## The pressure at which LiH (rock salt) attains a given minimum direct gap

Calculations with PBEsol in VASP serve to find the pressure at which the minimum direct gap of LiH (rock salt) equals 2.3 eV within 0.1 eV. Runs could be performed at 0, 5, 10 and 20 GPa and at no other settings.

Starting at 10 GPa, the result is 2.5 eV. With the value too high and only one run so far, a second run at 0 GPa is needed. It yields 2.7 eV. By a linear estimate from the last two runs, the target lies at about 20.0 GPa. The nearest setting, 20 GPa, yields 2.3 eV. This lies within the tolerance, and the search ends after three runs.